I looked for the strain along [110] under uniaxial stress that brings the uniaxial stress of ZrTiO4 (I-4m2) to −5.0 GPa, within 0.5 GPa, using rigid-ion Morse in LAMMPS 22 Jul 2025 and trying one setting after another. The settings open to us are -2.4, -1.2, +1.2 and +2.4 %, and no other values can be run.

My starting point was +1.2 %, and the result there was 2.3 GPa. Since the value was too high and more stretching needs more tensile stress, the sensible next step was −1.2 %. It gave −2.3 GPa.

Drawing a straight line through the last two results puts the target at roughly −2.6 %. The closest setting I could use was −2.4 %, and there the result was −4.7 GPa. Since this lies within the tolerance, the search was complete after three runs.

Here are all the runs I just described, in the order I made them:

\begin{tabular}{lr}
\hline
strain (\%) & uniaxial stress (GPa) \\
\hline
1.2 & 2.3 \\
-1.2 & -2.3 \\
-2.4 & -4.7 \\
\hline
\end{tabular}